This experiment searches 10 crystals of two elements for a band gap of 8.453 eV, with a tolerance of 0.200 eV. The band gap of each candidate is obtained separately with mBJ in VASP. Structural relaxation preceded these calculations and was done with r2SCAN.

Already available for all candidates is the mean atomic mass, tabulated below.

| candidate | mean atomic mass (u) |
|---|---|
| Li3Sb (I4/mmm) | 35.6 |
| SiO2 (P6_222) | 20.0 |
| SiO2 (rutile) | 20.0 |
| Si11Sn (C2) | 35.6 |
| CdTe (zinc blende) | 120.0 |
| Cs3Sb (Fm-3m) | 130.1 |
| AlP (wurtzite) | 29.0 |
| GaO (I4/mmm) | 42.9 |
| PbSe (rock salt) | 143.1 |
| InO (I4/mmm) | 65.4 |

Among crystals of two elements, earlier calculations indicate that a higher mean atomic mass usually goes with a smaller band gap, and the search is guided accordingly.

InO is calculated first, giving a band gap of 1.897 eV. Below target. Next: SiO2 (P6_222), lower mean atomic mass (20.0 u). Result: 8.589 eV. This crystal meets the target of 8.453 eV, which concludes the search after two runs.